Finding the biaxial strain in the (001) plane at which Ca2Ge (antifluorite) reaches a target density

The task is to find the biaxial strain in the (001) plane at which Ca2Ge (antifluorite) has a density of 2.574 g/cm³, to within 0.010 g/cm³. Calculations with PBE, performed in VASP, provide the answer. Only the settings 0, +1.5, +3 and +4.5 % can be used in the calculations.

At 0 %, the calculation yields 2.708 g/cm³.
Because the current value is too high and stretching a crystal usually lowers its density, the setting is moved accordingly. The run at +1.5 % gives 2.641 g/cm³.
According to a straight line through the last two points, the target lies at roughly +3.0 %. At +3 %, the nearest available setting, the value is 2.575 g/cm³.
With this value the target of 2.574 g/cm³ is met within the tolerance, and the search is finished.